Finding the share of P replaced by As that gives NbP (I4_1md) a target volume per atom

We ask at which share of P replaced by As the volume per atom of NbP (I4_1md) reaches 16.06 Å³, within 0.09 Å³. We answer this with SevenNet-l3i5 calculations in SevenNet. Calculations are available only at 0, 25, 50, 75 and 100 %.

The initial setting is 75 %. It yields 17.46 Å³. The first value is too high. To learn which way to move, we run at 100 %. This gives 17.85 Å³. The step moved the value away from the target. A run at 25 %, on the opposite side, returns 16.56 Å³. The last step approached the target without reaching it. We push on to 0 % and obtain 16.12 Å³. This agrees with the target within the tolerance, and the search ends.